This section determines the pressure for which LaLuO3 (R-3c) attains a change in volume per atom of -2.91 %, to within 0.30 %, using MACE-MPA-0 calculations in MACE. For this question, the available settings are 4, 8, 12 and 16 GPa. Runs at any setting in between cannot be made.

At 8 GPa, the first run gives a value of -5.23 %.
This falls short of the target. To learn which way the setting has to go, a second run is made at 16 GPa, giving -9.27 %.
A straight line through the last two results reaches the target at about 3.4 GPa. The nearest available setting is 4 GPa, which gives -2.79 %.
With this result the target of -2.91 % is met within the tolerance, and the search ends.